This record addresses the following question: which of 9 crystals of space group C2 has a minimum direct gap of 5.3 eV, within 0.1 eV? The minimum direct gap is calculated for one candidate at a time with PBEsol in VASP. Earlier calculations give the following values of mean nearest-neighbour distance for the candidates.

| candidate | mean nearest-neighbour distance (Å) |
|---|---|
| ZnCdBi4Se8 | 2.6704 |
| CaZn2O3 | 2.0113 |
| Y2TaNbO8 | 1.9593 |
| Cu3PSe2S2 | 2.2063 |
| Li4YSbO6 | 2.0432 |
| Si3TeO8 | 1.6489 |
| LaYNb2O8 | 1.9633 |
| HfSi2O6 | 1.6588 |
| Na2TaNbO6 | 2.0366 |

The choice of candidate is guided by earlier results for crystals of space group C2: where the mean nearest-neighbour distance is larger, the minimum direct gap is mostly smaller.

The search starts with ZnCdBi4Se8, which gives 0.4 eV. This result is too low. A crystal with a smaller mean nearest-neighbour distance is therefore next. This is Y2TaNbO8, with a mean nearest-neighbour distance of 1.9593 Å. It gives 3.8 eV. Too low, so the search moves to a smaller mean nearest-neighbour distance. HfSi2O6, with 1.6588 Å, gives 5.3 eV. After three runs, HfSi2O6 is found to meet the target, with 5.3 eV.